# Searching crystals of two elements for a given band gap

The question is which of 11 crystals of two elements has a band gap of 3.19 eV, within 0.10 eV. To answer it, the band gap is calculated with B3LYP in VASP 6.6.1, one candidate after the other. The crystal structures had been relaxed with PBEsol before these calculations. For every candidate, the mean atomic mass is known in advance and given below.

| candidate | mean atomic mass (u) |
|---|---|
| GaSb (wurtzite) | 95.7 |
| SnO2 (P4_2/mnm) | 50.2 |
| TiO2 (Pnma) | 26.6 |
| CdTe (wurtzite) | 120.0 |
| RuSe2 (Pnnm) | 86.3 |
| LiO (P6_3/mmc) | 11.5 |
| MoO3 (P2_1/c) | 36.0 |
| Si3Sn (Fmm2) | 50.7 |
| SnO2 (P6_222) | 50.2 |
| ZnTe (wurtzite) | 96.5 |
| Ge3N4 (Fd-3m) | 39.1 |

Within crystals of two elements, those with a higher mean atomic mass have mostly shown a smaller band gap in earlier results, and this guides the search.

First in line is GaSb, with a calculated value of 1.09 eV. This is too low, so a crystal with a lower mean atomic mass is tried next: MoO3, whose mean atomic mass is 36.0 u. It gives 3.22 eV. The result is close enough to 3.19 eV, so this crystal is the one the search was looking for.